Which of 12 crystals of two elements has a mean nearest-neighbour distance of 1.892 Å, within 0.030 Å? The mean nearest-neighbour distance is calculated with r2SCAN in VASP, one candidate at a time. The mean atomic mass of each candidate is already known:

```json
[
  {"candidate": "TaCu", "structure": "WC type", "mean atomic mass (u)": 122.2},
  {"candidate": "NiS2", "structure": "Pa-3", "mean atomic mass (u)": 40.9},
  {"candidate": "Ge5Sn3", "structure": "R3", "mean atomic mass (u)": 89.9},
  {"candidate": "Nb5B6", "structure": "Cmmm", "mean atomic mass (u)": 48.1},
  {"candidate": "RbI", "structure": "rock salt", "mean atomic mass (u)": 106.2},
  {"candidate": "HfSe2", "structure": "P2_1/c", "mean atomic mass (u)": 112.1},
  {"candidate": "NbAs2", "structure": "Pa-3", "mean atomic mass (u)": 80.9},
  {"candidate": "GaAs", "structure": "wurtzite", "mean atomic mass (u)": 72.3},
  {"candidate": "Zr3C2", "structure": "P6_3/mmc", "mean atomic mass (u)": 59.5},
  {"candidate": "Al3Cu", "structure": "Cmmm", "mean atomic mass (u)": 36.1},
  {"candidate": "MoO3", "structure": "ReO3 type", "mean atomic mass (u)": 36.0},
  {"candidate": "AuIr", "structure": "CsCl type", "mean atomic mass (u)": 194.6}
]
```

Past results for crystals of two elements: where the mean atomic mass is higher, the mean nearest-neighbour distance is mostly larger too. Choosing candidates on that basis. First candidate: NbAs2, mean nearest-neighbour distance 2.570 Å. Since the last result is too high, tried Al3Cu (a lower mean atomic mass, 36.1 u) and got 2.720 Å. The result for Al3Cu runs counter to the rule and away from the target, which shows the mean atomic mass is not all that matters. The search goes on. Result above target. Next candidate MoO3, whose mean atomic mass of 36.0 u is lower. It gives 1.894 Å. This crystal meets the target of 1.892 Å. Search ended after three runs.